**Crystals of space group P3m1 that contain gold with a target mean nearest-neighbour distance: a computational search**

Among 9 crystals of space group P3m1 that contain gold, we seek one with a mean nearest-neighbour distance of 2.6248 Å within 0.0080 Å. The mean nearest-neighbour distance is calculated for one candidate at a time with PET-OMat-S in UPET. The table below lists the previously known mean atomic mass of each candidate.

| candidate | mean atomic mass (u) |
|---|---|
| Au2BrCl | 127 |
| InAuTe2 | 142 |
| LaZnAuSb2 | 129 |
| In4Co3Au | 104 |
| CuAu2Br2Cl | 109 |
| AuBiTe2 | 165 |
| CuAuPd2 | 118 |
| InAu2Sb3 | 146 |
| CoAuSn2 | 123 |

As earlier results for crystals of space group P3m1 that contain gold show, candidates whose mean atomic mass is higher usually have a mean nearest-neighbour distance that is larger as well. The search is steered by this trend. The initial candidate, InAuTe2, returns a mean nearest-neighbour distance of 2.7954 Å. The value lies above the target. The next candidate, CuAuPd2, has a lower mean atomic mass of 118 u and gives 2.6933 Å. The result being too high, the search proceeds to CuAu2Br2Cl, whose mean atomic mass of 109 u is lower. It returns 2.7258 Å. The result for CuAu2Br2Cl moved away from the target, contrary to the rule of thumb, indicating that the mean atomic mass is not the only factor. The search continues. With the result too high, In4Co3Au is selected for its lower mean atomic mass (104 u). Its calculated value is 2.6239 Å. This identifies the crystal sought, and no further candidates need to be examined.